A search over the biaxial strain in the (0001) plane for the volume per atom of WMo3C4 (P6_3/mmc)

At which biaxial strain in the (0001) plane does the volume per atom of WMo3C4 (P6_3/mmc) come to 10.545 Å³, within 0.040 Å³? This is determined here with LDA calculations carried out in SIESTA. It should be kept in mind that the runs are restricted to the settings -2.4, -1.2, 0, +1.2 and +2.4 %.

The search begins at 0 %, where the result is 10.181 Å³. Stretching a crystal usually gives it more volume, as is known from physics. With the current value too low, this fixes the side on which the next setting lies, and +2.4 % was therefore run. Its result was 10.536 Å³. This is close enough to the target to end the search, which took two runs in total.